For AlGa3P4 (R3m), the pressure is adjusted until the lattice parameter a comes to 3.87 Å, within 0.01 Å. The lattice parameter a is calculated with PBE in VASP. Runs are available only at 0, 1.5, 3, 4.5 and 6 GPa.

The search starts at 0 GPa. The result is 3.89 Å.

The last result was too high. The next setting was chosen on the side indicated by a known effect. That effect is that pressure usually shortens the lattice parameters. With 3 GPa, the value is 3.85 Å.

The last two runs, joined by a straight line, point to about 1.5 GPa. The next run is at 1.5 GPa, the nearest setting. It gives 3.87 Å.

This value lies close enough to the target of 3.87 Å. The search is complete.